Searching crystals that contain scandium for a target elastic constant C33

Question: which of 12 crystals that contain scandium has an elastic constant C33 of 87 GPa, within 10 GPa? The elastic constant C33 is calculated one candidate at a time with PET-OMat-S in UPET. Each candidate's formation energy is already known from earlier calculations, as listed below.

| candidate | structure | formation energy (eV/atom) |
|---|---|---|
| ScIn2N3 | P3m1 | −0.545 |
| Sc2Fe3Ru3C2 | P-4m2 | −0.228 |
| Lu3Sc5Se | P-62m | −0.340 |
| YSc4InN6 | P4mm | −1.528 |
| RbScCuN2 | P-4m2 | −0.445 |
| Y2ScInN4 | R3m | −1.293 |
| ScZn2 | I4_1/amd | −0.251 |
| YSc2Ga2N5 | R-3m | −1.094 |
| ScTaPd2Ge2 | R3m | −0.554 |
| Sc4GaN5 | R-3m | −1.571 |
| YSc2N3 | I4/mmm | −1.848 |
| ScTi2N | P6_3/mmc | −0.909 |

In earlier results for crystals that contain scandium, formation energy and elastic constant C33 mostly move in opposite directions: a higher formation energy goes with a lower elastic constant C33. The next candidate is chosen on that basis.

1. ScTi2N is calculated first and gives 212 GPa.
2. The result is too high. Moving to a higher formation energy, Lu3Sc5Se at −0.340 eV/atom gives 83 GPa.

This crystal matches the target within the tolerance, which ends the search after two runs.